This search goes through 8 crystals that contain lead to find one with an effective hole mass of 0.35 mₑ within 0.07 mₑ. Candidates are calculated one by one using PW91 in VASP.

We start from the minimum direct gap of each candidate, which earlier calculations provide. The table shows the values.

\begin{tabular}{lr}
\hline
candidate & minimum direct gap (eV) \\
\hline
PbSe (rock salt) & 0.4 \\
ZrTiPb2O6 (Amm2) & 2.2 \\
TaPb2BiO6 (Fm-3m) & 1.0 \\
CdPb5Te6 (C2/m) & 0.9 \\
SnPbB2O6 (R-3) & 3.7 \\
Cd2SnPb2Se5 (R3m) & 0.5 \\
PbTe (rock salt) & 0.8 \\
Y2TiPbO6 (R32) & 1.7 \\
\hline
\end{tabular}

Among crystals that contain lead, a larger minimum direct gap mostly goes with a larger effective hole mass, according to earlier results. That helps us decide which candidate to try. The first candidate is Y2TiPbO6, and its effective hole mass comes out as 4.98 mₑ. Too high. We pick PbSe, whose minimum direct gap is smaller at 0.4 eV, and obtain 0.13 mₑ. Fitting a straight line to the last two results gives a minimum direct gap of about 0.5 eV. The best match left is Cd2SnPb2Se5 (0.5 eV), which comes out at 0.41 mₑ. This is the one we were looking for, found after three runs.